### Target density of CrCo2CuO4 (C2/m) and the corresponding biaxial strain in the (001) plane

Calculations with PBEsol in VASP were used to find the biaxial strain in the (001) plane at which CrCo2CuO4 (C2/m) attains a density of 6.07 g/cm³, within 0.01 g/cm³. No settings other than 0, +0.8, +1.6 and +2.4 % can be used in the calculations.

At 0 %, the first calculation yielded 6.21 g/cm³.

The result up to this point was too high. This, together with the fact that stretching a crystal usually lowers its density, led to +1.6 % being calculated next, and 6.11 g/cm³ was obtained.

By a linear estimate, the target is reached at about +2.24 %. The run at the nearest setting, +2.4 %, yielded 6.07 g/cm³.

With this, the target was reached to within the tolerance after three runs in total.